Which of the crystals of three elements reaches the wanted minimum direct gap

The question here is which of 13 crystals of three elements has a minimum direct gap of 3.925 eV, within 0.200 eV. The minimum direct gap is calculated for one candidate at a time with rSCAN in VASP 6.6.1. Before these calculations, the crystal structures had been relaxed with a different method, PBE.

Each candidate's mean atomic mass is already known and serves as a guide. The values are listed below.

| candidate | structure | mean atomic mass (u) |
|---|---|---|
| HfSnO4 | I4_1/a | 60 |
| Ga2SiO5 | Pnma | 31 |
| CaSnO3 | cubic perovskite | 41 |
| BaAg2O2 | P-3m1 | 77 |
| YClO | P4/nmm | 47 |
| RbAlH4 | I-4m2 | 19 |
| ScGaO3 | P6_3/mmc | 33 |
| AlGa4As5 | I-4m2 | 68 |
| ZrSiO4 | F-43m | 31 |
| Ge3Sn2Te5 | C2/m | 109 |
| ScAlP2 | R3m | 33 |
| Sr2NF | R-3m | 52 |
| LaScO3 | P3m1 | 46 |

The choice is guided by earlier results for crystals of three elements, where the minimum direct gap is mostly smaller when the mean atomic mass is higher. For CaSnO3, the first crystal calculated, the minimum direct gap is 3.085 eV. Since the result lies below the target, a crystal with a lower mean atomic mass is taken next: Ga2SiO5, at 31 u, which gives 3.867 eV. With this value the crystal meets the requirement, and no further candidates need to be calculated.